Which of 13 films with (110) faces has an electron affinity of 1.43 eV, within 0.20 eV? The electron affinity is calculated with PBEsol in CP2K 2026.2, one candidate at a time. The crystal structures were relaxed beforehand with r2SCAN. Earlier calculations give the band gap for every candidate, as listed below.

<table>
<tr><th>candidate</th><th>crystal structure</th><th>film</th><th>band gap (eV)</th></tr>
<tr><td>Ca2AuN(110)</td><td>Cmcm</td><td>3.4 Å</td><td>0.6</td></tr>
<tr><td>Zn2CdO3(110)</td><td>I4/mmm</td><td>9.0 Å</td><td>0.2</td></tr>
<tr><td>CuSi2N3(110)</td><td>Cmc2_1</td><td>9.5 Å</td><td>2.0</td></tr>
<tr><td>CdPb4Te5(110)</td><td>I4/m</td><td>21.2 Å</td><td>0.4</td></tr>
<tr><td>AlAs(110)</td><td>zinc blende</td><td>4.0 Å</td><td>1.9</td></tr>
<tr><td>Li2SiO3(110)</td><td>Cmc2_1</td><td>9.3 Å</td><td>4.3</td></tr>
<tr><td>HfO2(110)</td><td>I4_1/amd</td><td>5.6 Å</td><td>3.9</td></tr>
<tr><td>TiSnS4(110)</td><td>Imma</td><td>5.0 Å</td><td>0.8</td></tr>
<tr><td>CsKF2(110)</td><td>P4/mmm</td><td>11.4 Å</td><td>4.6</td></tr>
<tr><td>HfSi2C3(110)</td><td>Cmc2_1</td><td>9.9 Å</td><td>0.7</td></tr>
<tr><td>TaCrO4(110)</td><td>I4_1md</td><td>9.3 Å</td><td>0.9</td></tr>
<tr><td>TiNiGe(110)</td><td>half-Heusler</td><td>11.9 Å</td><td>0.2</td></tr>
<tr><td>TlPbI3(110)</td><td>Cmcm</td><td>4.4 Å</td><td>1.7</td></tr>
</table>

Among films with (110) faces, a larger band gap has mostly gone with a smaller electron affinity in earlier results. The search uses this to pick the next candidate.

1. First, TiNiGe(110) is calculated: 4.05 eV.
2. The result exceeds the target. HfO2(110), whose band gap is larger at 3.9 eV, follows and gives 2.80 eV.
3. With the value too high, the next candidate is CsKF2(110), with a larger band gap (4.6 eV). It yields 0.61 eV.
4. By a straight line through the two latest results, the target lies near a band gap of 4.3 eV. The nearest remaining candidate is Li2SiO3(110), with 4.3 eV, which gives 1.42 eV.

This is the crystal that was looked for, and the search ends.